The question is which biaxial strain in the (0001) plane gives ZnO (wurtzite) a volume per atom of 11.497 Å³, with a tolerance of 0.010 Å³. Tersoff calculations in LAMMPS settle it. Only the settings -2.4, -1.6, -0.8 and 0 % are available for calculation, and no values in between can be run.

Starting at 0 %, the result is 11.792 Å³. It is known that stretching a crystal usually gives it more volume. Because the current value is too high, the next run used -0.8 % and obtained 11.696 Å³.

A straight line through the last two runs reaches the target at about -2.46 %. The nearest available setting, -2.4 %, gives 11.497 Å³. That meets the target: at -2.4 %, the result is 11.497 Å³, after three runs.